**Finding a target minimum direct gap among crystals that contain germanium**

Search among 11 crystals that contain germanium for a minimum direct gap of 1.813 eV, within 0.060 eV. Each minimum direct gap is calculated separately, with r2SCAN in VASP. The crystal structures were relaxed beforehand with a different method, rev-vdW-DF2.

The table gives the mean atomic mass, known for all candidates.

<table>
<tr><th>candidate</th><th>mean atomic mass (u)</th></tr>
<tr><td>TiGeO3 (R-3)</td><td>33.70</td></tr>
<tr><td>GeBi2Sb2Se7 (P3m1)</td><td>107.24</td></tr>
<tr><td>GePbO2 (Cm)</td><td>77.96</td></tr>
<tr><td>GeBi2Te4 (R-3m)</td><td>143.00</td></tr>
<tr><td>GeSb2Te4 (R-3m)</td><td>118.08</td></tr>
<tr><td>In2Ge2O5 (P-3m1)</td><td>50.54</td></tr>
<tr><td>GeSb2Te3S (R3m)</td><td>104.43</td></tr>
<tr><td>MgGeO2 (Cm)</td><td>32.23</td></tr>
<tr><td>Ga2Ge2O5 (P-3m1)</td><td>40.52</td></tr>
<tr><td>GeSnS3 (P2_1/c)</td><td>57.50</td></tr>
<tr><td>Ge8Te3Se4S (Pm)</td><td>81.99</td></tr>
</table>

Earlier data on crystals that contain germanium help here. Those with a higher mean atomic mass tend to have a smaller minimum direct gap. So the mean atomic mass points to the next candidate.

The first candidate is Ge8Te3Se4S. Its minimum direct gap comes out at 0.573 eV. Since the result is too low, the next candidate has a lower mean atomic mass. This is MgGeO2, with 32.23 u. Its result: 2.287 eV. Draw a straight line through the last two results. The target falls at a mean atomic mass of roughly 45.99 u. Next: In2Ge2O5, with 50.54 u. It gives 0.663 eV. A straight line through the last two results puts the target at a mean atomic mass of about 37.57 u. Of the candidates left, Ga2Ge2O5 comes nearest, at 40.52 u. It gives 1.255 eV. The last result is too low. So a crystal with a lower mean atomic mass is next: TiGeO3, with 33.70 u. It gives 1.759 eV. This crystal matches the target 1.813 eV. The search stops after five runs.